We want to find the pressure at which Si3N4 (P6_3/m) has a density of 3.211 g/cm³, allowing a tolerance of 0.005 g/cm³. The calculations use PBEsol in Quantum ESPRESSO. Only the settings 0, 2.5, 5 and 7.5 GPa were available for the runs.

A first calculation at 0 GPa gives a value of 3.176 g/cm³.

With the value too low, the choice of the next setting follows from the fact that pressure raises the density. Accordingly, 2.5 GPa is tried next, and it yields 3.208 g/cm³. This lies within the tolerance, which completes the search.